**Matching a wanted maximum zone-centre phonon frequency without LO shift among crystals that contain tellurium**

Can one of 10 crystals that contain tellurium reach a maximum zone-centre phonon frequency without LO shift of 103.4 cm⁻¹? A match within 10.0 cm⁻¹ counts. We test candidates one after another with SCAN, run in VASP.

Earlier calculations give the mean nearest-neighbour distance of each candidate. The table lists them.

```
candidate     structure  mean nearest-neighbour distance (Å)
Pb2TeS           P4/mmm                                3.122
HgTe        zinc blende                                2.810
GeSn2Te2Se        P-3m1                                3.003
ZnTe        zinc blende                                2.635
Al2PbTe4           I422                                2.753
MgTe        zinc blende                                2.794
BeTe        zinc blende                                2.442
CdTe        zinc blende                                2.825
MgCdTeS            P3m1                                2.552
SnPb3Te3Se       P4/mmm                                3.135
```

Earlier results give a useful hint, at least for crystals that contain tellurium. The mean nearest-neighbour distances and maximum zone-centre phonon frequencies without LO shift mostly move in opposite directions. So a candidate with a larger mean nearest-neighbour distance likely has a lower maximum zone-centre phonon frequency without LO shift. The search begins with MgCdTeS. The calculation gives 360.0 cm⁻¹. To bring the value down, we need a larger mean nearest-neighbour distance. GeSn2Te2Se has 3.003 Å and gives 154.2 cm⁻¹. Fitting a straight line to the last two results gives a mean nearest-neighbour distance of about 3.114 Å. So Pb2TeS is next, at 3.122 Å. Its result is 89.5 cm⁻¹. So the search comes up empty. The wanted mean nearest-neighbour distance should sit between 3.003 Å and 3.122 Å. That follows from the results so far and from the rule that guided the search. But none of the remaining candidates lies in that range. The closest was Pb2TeS, with 89.5 cm⁻¹.